This section describes a search for the biaxial strain in the (001) plane that brings the density of AlN (zinc blende) to 3.27 g/cm³, within a tolerance of 0.01 g/cm³. All runs used PBEsol in VASP 6.6.1. Runs could be performed only at -1.6, -0.8, 0, +0.8 and +1.6 %.

A first run at 0 % gives 3.25 g/cm³. Our value is too low. We know that stretching a crystal usually lowers its density, so the next setting to try is -1.6 %, and it yields 3.30 g/cm³.

The linear estimate based on the last two runs is about -0.64 %. At -0.8 %, the nearest setting available, the result is 3.27 g/cm³. That result lies within the tolerance, so the search stops after three runs.